**InSb (zinc blende): adjusting share of In replaced by Ga to reach a wanted density**

We want to find the share of In replaced by Ga at which InSb (zinc blende) has a density of 5.610 g/cm³, within 0.001 g/cm³. The runs are done with HSE06, using the unnamed plane-wave code. We should keep in mind that runs can only be made at the following settings: 0, 37.5, 62.5, 87.5 and 100 %.

The first run, at 37.5 %, gives 5.606 g/cm³. That is too low, and from one run we cannot tell which way to go. So we try 87.5 % as well, which gives 5.513 g/cm³. The step led away from the target, so we switch to 0 % on the other side, which gives 5.609 g/cm³. This result is within the tolerance, so the search is finished.